Among 13 crystals with the Heusler structure, a crystal with a transverse speed of sound of 3.175 km/s, within 0.050 km/s, is sought. Calculations with PBE in GPAW are carried out for one candidate after another. For each candidate, the mean nearest-neighbour distance had already been calculated. These values are collected in the table below.

| candidate | mean nearest-neighbour distance (Å) |
|---|---|
| V2RuW | 2.637 |
| Ta2CoMo | 2.734 |
| LiMg2Pt | 2.785 |
| YZn2Cu | 2.829 |
| CuRh2Sn | 2.697 |
| Li2LaAl | 3.030 |
| LuMgZn2 | 2.917 |
| TiAlRu2 | 2.637 |
| NbAlFe2 | 2.563 |
| LiMg2Ag | 2.892 |
| LiCrRu2 | 2.525 |
| NbAlRu2 | 2.677 |
| LiMg2Zn | 2.868 |

Earlier results for crystals with the Heusler structure show that those with a larger mean nearest-neighbour distance mostly have a lower transverse speed of sound. This was used to guide the choice of candidates. Li2LaAl is calculated first. A transverse speed of sound of 2.680 km/s is obtained. A crystal with a smaller mean nearest-neighbour distance is required, as the last value is too low. LiMg2Ag, whose mean nearest-neighbour distance is 2.892 Å, yields 2.665 km/s. With LiMg2Ag, the search moves away from the target, contrary to the rule of thumb. The mean nearest-neighbour distance is therefore not decisive on its own. The search is continued. Since the value is too low, a candidate with a smaller mean nearest-neighbour distance is chosen. LiMg2Pt (2.785 Å) gives 2.339 km/s. Against expectation, LiMg2Pt gives a value further from the target. The mean nearest-neighbour distance thus does not account for everything, and further candidates are calculated. With the result too low, V2RuW is taken next, as its mean nearest-neighbour distance of 2.637 Å is smaller. It gives 3.192 km/s. The target of 3.175 km/s is matched within the tolerance by this crystal, and the search was closed after four runs.